Among 13 crystals of two elements, we look for a mean nearest-neighbour distance of 2.399 Å within 0.030 Å, computing each candidate with AM05 in SIESTA. The following table gives the known mean atomic mass of each candidate:

```
candidate	mean atomic mass (u)
VSi (Cmmm)	39.5
KAu (CsCl type)	118.0
InCu5 (P-62m)	72.1
SnSb (rock salt)	120.2
InP (zinc blende)	72.9
SiC (wurtzite)	20.0
LiAl (Fd-3m)	17.0
AlCu (R-3m)	45.3
Hf2Au (I4/mmm)	184.7
Li2Se (Pn-3m)	31.0
Li3In2 (R-3m)	50.1
PbS (zinc blende)	119.6
SiSn (R3m)	73.4
```

The choice follows a trend seen in earlier results for crystals of two elements. Those with a higher mean atomic mass mostly also have a larger mean nearest-neighbour distance.

For SiC, the first candidate, we obtain a mean nearest-neighbour distance of 1.891 Å.

Since the result is too low, we go to a higher mean atomic mass: SiSn, at 73.4 u, gives 2.552 Å.

A straight line through the last two results puts the target at a mean atomic mass of about 61.0 u. Among the remaining candidates Li3In2 comes nearest (50.1 u), and it gives 2.845 Å.

With Li3In2 we move away from the target despite its mean atomic mass. We keep searching. To lower the result, we pick Li2Se, whose mean atomic mass is lower at 31.0 u. The calculation gives 2.414 Å.

The value meets the target of 2.399 Å within the tolerance, so this crystal is the one we want.